Finding a crystal with a chosen minimum direct gap among crystals that contain germanium

Among 12 crystals that contain germanium, a crystal is sought whose minimum direct gap is 0.34 eV, within 0.05 eV. Each candidate is calculated in turn with PBE, using FLEUR MaX-R8.1. The structures used were those relaxed previously with rVV10, a separate method. The mean atomic mass is already known for each candidate and is listed below.

```
candidate,structure,mean atomic mass (u)
GeSb2S4,R3m,63
GeS,Pnma,52
Sc2Ge2Te5,P-3m1,97
GeTe,wurtzite,100
GeSb4Te7,P-3m1,121
MgGe2SnO4,P4mm,44
GeBi2Sb2Se7,P3m1,107
Ge2Sb2Te5,P-3m1,114
GeBi2Te4,R-3m,143
Y2Ge2Te5,P-3m1,107
GeSnTe2,Pmn2_1,112
Ge2SeS,Pmn2_1,64
```

Previous calculations on crystals that contain germanium show a tendency for the minimum direct gap to be smaller when the mean atomic mass is higher, and this informs the selection.

First, Sc2Ge2Te5 is calculated, giving 0.84 eV. As the value is above the target, GeSb4Te7 is tried next, having a higher mean atomic mass (121 u). It yields 0.16 eV. By a linear estimate from the last two results, the target corresponds to a mean atomic mass of about 115 u. The nearest remaining candidate is Ge2Sb2Te5, at 114 u. It gives 0.37 eV. The crystal therefore meets the requirement, and the search stops after three runs.